Here I determine the biaxial strain in the (001) plane at which Zn2SeS (P-4m2) reaches a phonon-limited electron mobility at 300 K of 536.3 cm²/(V s), within 4.0 cm²/(V s), by calculation with PBEsol in Quantum ESPRESSO 7.5. Mobilities combine HSE06 bands (VASP) with GGA electron–phonon couplings (Quantum ESPRESSO). The settings available to me are 0, +1.5, +3 and +4.5 %, and nothing in between.

My first calculation is at 0 %, and the result is 544.6 cm²/(V s). Starting from the extreme setting gave a value that is too high, so I move inward to +1.5 %. The result is 525.6 cm²/(V s). The target of 536.3 cm²/(V s) lies between the results for 0 % and +1.5 %, which are neighbouring settings, but neither result is within the tolerance. The closest is 0 %, with 544.6 cm²/(V s). A straight line between the two results reaches the target at about +0.7 %.